## Which of the crystals that contain indium has the effective electron mass we need

My goal was to find, among 11 crystals that contain indium, one whose effective electron mass comes to 0.587 mₑ within 0.020 mₑ. I ran SCAN calculations in VASP for one candidate at a time. The table below lists the band gap of each candidate, which I took from earlier calculations.

```
candidate    structure  band gap (eV)
Sc3InO6             Pc            4.4
In2O3             Pbcn            1.5
Al3InN4             Cm            2.7
InBAsP          Pmn2_1            0.5
ScAl2InO6           Cm            2.9
In2CdS4         spinel            1.7
ScInO3          Pna2_1            3.3
AlInAs2          P-4m2            1.1
InP        zinc blende            1.0
In3BN4            P3m1            0.4
In6TeO12           R-3            1.8
```

From what we already know about crystals that contain indium, a larger effective electron mass usually comes with a larger band gap. That guided the next pick.

First up was Al3InN4, at 0.255 mₑ.

That was too low. I tried Sc3InO6 next, with a band gap of 4.4 eV, which is larger, and found 0.595 mₑ.

Sc3InO6 comes out at 0.595 mₑ, so the search ended there, after two runs in all.